Task: find the share of Sb replaced by P that gave Al5In2Sb6As (Cm) a mean nearest-neighbour distance of 2.6386 Å, to within 0.0100 Å. The calculations were done with PET-MAD-S 1.6 in UPET. Runs could be carried out only at 0, 33.3, 50, 83.3 and 100 %, so the search was restricted to these settings.

At 33.3 %, the first calculation gave 2.5335 Å. As the first value was too low and its trend unknown, a second run was made at 83.3 %, which gave 2.4207 Å. Since the last step had gone the wrong way, we tried 0 % instead, which gave 2.6401 Å. This fell within the tolerance, so the search was complete after three runs. Between the runs, interpolation gave about 0.5 % as the setting for exactly 2.6386 Å.